**CaSiO3 (cubic perovskite): finding the right pressure for a target density**

Goal for CaSiO3 (cubic perovskite): find the pressure at which its density reaches 4.459 g/cm³, within 0.010 g/cm³. We calculate this with N12 in VASP 6.6.1. The available settings are limited to 0, 3, 6 and 9 GPa, and the answer must be sought among these.

First run at 0 GPa: 4.325 g/cm³.

With the value too low and knowing that pressure raises the density, we step over to 3 GPa. That run gives 4.378 g/cm³.

Right direction, not far enough yet. Next is 6 GPa: 4.429 g/cm³.

From a straight line through the two latest results, the target should be near 7.8 GPa. At 9 GPa, the closest option, the result is 4.478 g/cm³.

No setting hits the target. 6 GPa and 9 GPa are neighbours and their results bracket 4.459 g/cm³, yet both miss the tolerance. Best of the two is 9 GPa with 4.478 g/cm³. Interpolating linearly, the target would be reached at about 7.8 GPa.